This section looks for the share of Al replaced by Ga that gives LiAlO2 (R-3m) a mean nearest-neighbour distance of 1.9969 Å, within 0.0020 Å. All runs use revPBE in the unnamed code. Calculations are available only at 0, 33.3, 66.7 and 100 %.

The first run is at 100 %. It gives 2.0753 Å.

A value that is too high came from the first run. That run used a setting at the end of the range. The remaining candidates all lie on one side. 33.3 % comes next. The result is 1.9974 Å. The target of 1.9969 Å is reached within the tolerance. The search ends after two runs.